On the strain along [111] under uniaxial stress at which V3Pb (Pm-3n) attains a prescribed transverse strain

The question is at which strain along [111] under uniaxial stress the transverse strain of V3Pb (Pm-3n) reaches -0.432 %, to within 0.080 %. Calculations with CP2K 2026.2 at the PBE level are used to answer it. Calculations are, however, available only at -1.6, -0.8, +0.8 and +1.6 %, so the answer must be drawn from these settings alone.

The calculation at -1.6 % returns 0.817 %. Because a crystal that is stretched in one direction usually shrinks across it, a value that is too high indicates which side of the range to explore. The next run, at +0.8 %, yields -0.424 %. As this is within the tolerance of the target, the search is complete, having required two runs in all.